We seek the pressure that brings the mean nearest-neighbour distance of Li2S (antifluorite) to 2.2889 Å. The tolerance is 0.0090 Å. Calculations use PET-OMAD-S in UPET 0.3.1. Calculations are available only at 0, 5, 10, 15 and 20 GPa.

We start at 0 GPa. This gives 2.4474 Å. The value so far is too high. Since pressure usually brings the atoms closer together, the next run uses 5 GPa. It gives 2.3664 Å. Drawing a straight line through the last two results points to about 9.8 GPa. At the nearest setting, 10 GPa, the result is 2.3089 Å. The last step went the right way but not far enough. The next run, at 15 GPa, gives 2.2632 Å. Between the neighbouring settings 10 GPa and 15 GPa, the result passes through the target of 2.2889 Å. Neither setting is within the tolerance. The nearest result is 2.3089 Å at 10 GPa. By linear interpolation, the target would be reached at about 12.2 GPa.